We search 10 crystals of four elements for a formation energy of -2.016 eV/atom, within 0.080 eV/atom, calculating one candidate at a time with PBE in VASP.

The table below collects the mean nearest-neighbour distance of each candidate, as earlier calculations give it.

\begin{tabular}{lr}
\hline
candidate & mean nearest-neighbour distance (Å) \\
\hline
Al4NiCu2Pt (Pmm2) & 2.549 \\
CsLiTeO4 (I-4) & 2.047 \\
BaTaInSi2 (Cmmm) & 2.762 \\
CaZrSi2Sb2 (Imm2) & 2.759 \\
Ba3HfTi2O9 (Amm2) & 2.140 \\
AlGa3Cu4O8 (P-3m1) & 1.906 \\
PdPtPbSb (P3m1) & 2.778 \\
VCoRuSi6 (I4mm) & 2.399 \\
Al3Ga2As2P3 (Cm) & 2.406 \\
Ga4Sb4As3P5 (Cm) & 2.489 \\
\hline
\end{tabular}

For crystals of four elements, earlier results tell us something useful: when the mean nearest-neighbour distance is larger, the formation energy is mostly higher too. So we let the mean nearest-neighbour distance steer the search. We try CaZrSi2Sb2 first and find -0.175 eV/atom. That is too high, so we pick a crystal with a smaller mean nearest-neighbour distance: Ba3HfTi2O9, at 2.140 Å, which gives -3.211 eV/atom. A straight line through the last two results puts the target at a mean nearest-neighbour distance of about 2.384 Å. Of the crystals left, VCoRuSi6 comes nearest, at 2.399 Å, and gives -0.299 eV/atom. Look at what the three runs give us. Together with the search rule, they say the crystal we want has a mean nearest-neighbour distance between 2.140 Å and 2.399 Å, with -2.016 eV/atom as the aim. No candidate we have not tried yet lands in that range, so the search stops here. The nearest value belongs to Ba3HfTi2O9, at -3.211 eV/atom.